Calculations with PET-OMat-S in UPET 0.3.1 are used to find the biaxial strain in the (010) plane at which the density of HfTiGe2O8 (C2/m) is 6.51 g/cm³, within 0.02 g/cm³. The set of settings at which runs are possible is limited to -2, -1, 0, +1 and +2 %.

Starting at 0 %, the calculation returns 6.43 g/cm³. The current value is too low. It is known that stretching a crystal usually lowers its density. The search therefore moves to -1 %, which yields 6.52 g/cm³.

The result is within the tolerance, so the search is complete after two runs. Interpolation between the runs places the setting for exactly 6.51 g/cm³ at about -0.89 %.